The search covers 10 crystals that contain barium and stops at one whose volume per atom is 12.9 Å³, within 0.5 Å³. Calculations use PBEsol in VASP 6.6.1, one candidate per run.

Already known for every candidate is the mean atomic mass, listed here:

```
candidate	mean atomic mass (u)
BaHfH6 (C2/m)	40
Ba2LuCu3O7 (Pmmm)	58
BaAgAs (P-6m2)	107
Ba3Sc2HfO9 (P-3m1)	55
BaHfAs2O8 (P-3m1)	49
Ba2HfO4 (I4/mmm)	74
BaPd2CS (P4mm)	79
BaTiCuO4 (I4mm)	45
Ba2NbSbO6 (P4/mmm)	59
Ba2CdSe2F2 (P-4m2)	83
```

Among crystals that contain barium, a higher mean atomic mass mostly goes with a larger volume per atom, according to earlier results. This guides the choice of candidates.

1. Calculation of BaAgAs comes first and gives 26.8 Å³.
2. To lower the result, the search moves to a lower mean atomic mass, choosing Ba3Sc2HfO9 (55 u). Its result is 14.3 Å³.
3. From the last two results, a linear estimate puts the target at about 49 u in mean atomic mass. Among those left, BaHfAs2O8 is nearest at 49 u, and its result is 16.1 Å³.
4. The result for BaHfAs2O8 moved away from the target, against the rule of thumb, so mean atomic mass is not all that counts. The search continues. Since the value is above the target, a crystal with a lower mean atomic mass is chosen next. This is BaHfH6, at 40 u, and it gives 9.3 Å³.
5. Drawing a straight line through the last two results places the target near a mean atomic mass of 45 u. Next is BaTiCuO4 (45 u), which gives 12.5 Å³.

The result is close enough to the target, and the search stops at this crystal.